This section finds, by PBEsol calculations in SIESTA 5.4.2, the strain along [0001] under uniaxial stress at which the volume per atom of Cs2PtC2 (P-3m1) comes within 0.040 Å³ of 28.281 Å³. Calculations are available only at 0, +1.5, +3 and +4.5 %.

The search begins at 0 % with a result of 28.020 Å³.

It is known that stretching a crystal usually gives it more volume. As the value so far is too low, the search continued with +3 %. The result was 28.555 Å³.

The straight line through the previous two results meets the target at roughly +1.5 %, so the next run is at +1.5 %, the closest setting available. It gives 28.288 Å³.

This is within the tolerance of the target, and the search ends.